# Finding the biaxial strain in the (001) plane that gives Zr3VN4 (Pm-3m) a set volume per atom

The volume per atom of Zr3VN4 (Pm-3m) depends on the biaxial strain in the (001) plane. We look for the setting that gives 11.752 Å³, within 0.010 Å³. Each run uses PBE in VASP 6.6.1. The runs exist for -0.5, 0, +0.5 and +1 %, and for no other settings.

The first run, at 0 %, gives 11.572 Å³. Physics points the way here: stretching a crystal usually gives it more volume. With the value too low, we pick +0.5 %. The result is 11.665 Å³.

The linear estimate from the last two runs is about +0.97 %. The nearest setting we can use is +1 %. The result is 11.758 Å³. This lies within the tolerance of the target, so the search ends.